The task is to find, among 10 crystals that contain zirconium, the one with a shear modulus of 75.5 GPa within 4.0 GPa. Calculations with PET-OMat-S in UPET treat the candidates one by one. The following table gives the formation energy of each candidate from earlier calculations.

| candidate | structure | formation energy (eV/atom) |
|---|---|---|
| ZrNiSi4 | R-3m | -0.395 |
| Zr2Hf4TiIrSi8 | Pm | -0.728 |
| Zr3Hf2N5 | C2/m | -1.822 |
| Zr2AlInN4 | Cmmm | -0.926 |
| Zr2VMn4W | R-3m | -0.091 |
| ZrCr2MoN4 | P3m1 | -0.683 |
| ZrHf5N6 | P-3m1 | -1.811 |
| Zr3Hf2Pb | P-6m2 | -0.028 |
| Zr2VPd3Si3 | Amm2 | -0.798 |
| ZrHf2C2N | P2/m | -1.316 |

The search relies on a trend from earlier results for crystals that contain zirconium: where the formation energy is higher, the shear modulus is mostly lower.

1. The search starts with Zr3Hf2N5, whose shear modulus comes out at 132.2 GPa.
2. That is too high, so the next candidate has a higher formation energy: Zr2AlInN4, with a formation energy of -0.926 eV/atom. It gives 74.0 GPa.

The crystal therefore fits the target, which ends the search.